Finding the pressure at which NaSbF6 (Fm-3m) attains a chosen maximum zone-centre phonon frequency without LO shift

Using PBEsol in VASP 6.6.1, I searched for the pressure at which the calculated maximum zone-centre phonon frequency without LO shift of NaSbF6 (Fm-3m) equals 706.18 cm⁻¹ to within 5.00 cm⁻¹. Calculations can be carried out only at the following settings: 0, 2.5, 5 and 10 GPa.

I started the search at 0 GPa, which gave 649.02 cm⁻¹. My first run, at an end of the range of settings, fell short of the target. With every remaining setting on one side of it, I continued with 2.5 GPa and obtained 679.45 cm⁻¹.

From a linear estimate through the last two points, the target should lie at roughly 4.7 GPa. I chose 5 GPa as the nearest available setting, which gave 707.11 cm⁻¹. This is close enough to 706.18 cm⁻¹ to fall within the tolerance, so no further runs were needed.

The complete sequence of runs described above is listed in the following table.

\begin{tabular}{lr}
\hline
pressure (GPa) & max. phonon at Γ, no LO shift (cm⁻¹) \\
\hline
0 & 649.02 \\
2.5 & 679.45 \\
5 & 707.11 \\
\hline
\end{tabular}